Using PBEsol in VASP, we will calculate the formation energy of 12 crystals that contain zinc one by one until we find one at -1.151 eV/atom, allowing a deviation of 0.050 eV/atom.

Earlier calculations give the mean nearest-neighbour distance of each candidate, listed in the table below.

```
candidate            mean nearest-neighbour distance (Å)
ZnSn2O3 (P-3m1)                                   2.3397
K4ZnCd3O6 (P1)                                    2.2345
Mg8ZnCdO10 (C2/m)                                 2.0852
Zn2GaNiSb2 (P-4m2)                                2.5841
ZnAlPdPt (Fmmm)                                   2.6502
Zn2Cd2GeSnO8 (Pmm2)                               1.9917
Mg2Zn3S5 (R3m)                                    2.3489
ZnAl2S4 (spinel)                                  2.3426
Li4ZnIn2Co (R3m)                                  2.6395
ZnGaCuS3 (Cm)                                     2.2733
Zn3Br4F2 (I4/mmm)                                 2.2314
ZnCdFe4O8 (F-43m)                                 2.0018
```

Since earlier results for crystals that contain zinc show that a larger mean nearest-neighbour distance mostly comes with a higher formation energy, the mean nearest-neighbour distance gives us a hint about where to look.

Starting with Zn2Cd2GeSnO8, the calculation yields -1.465 eV/atom. This is too low, so a crystal with a larger mean nearest-neighbour distance is taken next: ZnCdFe4O8, with 2.0018 Å. It gives -1.181 eV/atom. That value is close enough to the target of -1.151 eV/atom, and this crystal is the one the search was after. It took two runs.